The question considered here is which pressure gives NaBrF (I4/mmm) a volume per atom of 17.23 Å³, to within 0.08 Å³. It is answered with LDA calculations carried out in Quantum ESPRESSO 7.5. The set of settings at which calculations were possible is limited to 0, 1.5, 3 and 4.5 GPa.

A first run is made at 0 GPa, giving 17.85 Å³. The value obtained so far is too high. Since pressure lowers the volume per atom, the next run uses 3 GPa, which gives 16.64 Å³. A straight line through the last two results reaches the target at about 1.5 GPa. The nearest available setting is 1.5 GPa, which gives 17.18 Å³. This lies within the tolerance around the target of 17.23 Å³, and the search ends after three runs.

The following table gathers the runs described in this section, listed in the order in which they were performed.

| pressure (GPa) | volume per atom (Å³) |
|---|---|
| 0 | 17.85 |
| 3 | 16.64 |
| 1.5 | 17.18 |